# Finding a crystal with a given effective hole mass among crystals of four elements

Which of 14 crystals of four elements has an effective hole mass of 1.45 mₑ, within 0.04 mₑ? To answer this, the effective hole mass was calculated for one candidate at a time with PBE in VASP 6.6.1.

For reference, the table below lists the minimum direct gap of all candidates, taken from earlier calculations.

```
candidate,structure,minimum direct gap (eV)
Na3BiSbCl9,P3m1,2.79
SiGe2SnO8,Immm,1.63
Mg4Te2SeS,P4/mmm,1.05
ScNbSn2O6,Amm2,2.46
NaCuTe2H2,Pccm,1.35
YAl6GaO12,P1,3.93
LiAg3Br2Cl2,P4mm,2.41
YScAl2N4,Pmm2,0.96
LiYTeSe,P3m1,1.85
NbTl6AsSe8,P-43m,1.16
Zn4PTe2Br,Pmm2,0.87
YAlGa2N4,P-42m,2.04
ZrSiGe2O6,Amm2,3.14
Zn5Te2SeS2,Imm2,0.96
```

Earlier results for crystals of four elements show that those with a larger minimum direct gap mostly have a larger effective hole mass. This trend guided the choice of candidates. Calculation starts with Zn4PTe2Br, which gives 0.35 mₑ. Since the value is below the target, the next choice is LiYTeSe, whose minimum direct gap is larger at 1.85 eV. The result is 0.37 mₑ. Since the value falls short, a candidate with a larger minimum direct gap comes next. That is Na3BiSbCl9 (2.79 eV), which gives 0.71 mₑ. Below target. Next is ZrSiGe2O6, chosen for its larger minimum direct gap (3.14 eV), with the result 0.97 mₑ. From a straight line through the two most recent results, the target corresponds to a minimum direct gap of roughly 3.79 eV. The nearest remaining candidate, YAl6GaO12 (3.93 eV), gives 4.26 mₑ. At the end of the search, no candidate matched. The results so far, combined with the rule that guided the selection, narrow the expected minimum direct gap to values between 3.14 eV and 3.93 eV. No candidate left untried falls within these bounds. The closest result, 0.97 mₑ, was obtained for ZrSiGe2O6 over five runs in total.